In this example we want to find the strain along [100] under uniaxial stress at which the minimum direct gap of BaPbO2 (Pma2) comes to 1.60 eV, within 0.01 eV. We answer this with calculations using rev-vdW-DF2 in CP2K 2026.2. Only 0, +1, +2 and +3 % are available as settings for the runs, and any answer must be chosen from among them.

We begin with a first run at 0 %, which gives 1.72 eV. Since the first run sat at the edge of the available settings and its value was too high, all remaining candidates lie on one side. Of these, +2 % comes next, and it gives 1.62 eV.

That step helped, though not enough. Going further, to +3 %, we get 1.57 eV. No setting hits the target 1.60 eV within the tolerance. It lies between the results for +2 % and +3 %, two neighbouring settings, and +2 % is the nearer of them, with 1.62 eV. A straight line between those two results would meet the target at about +2.4 %.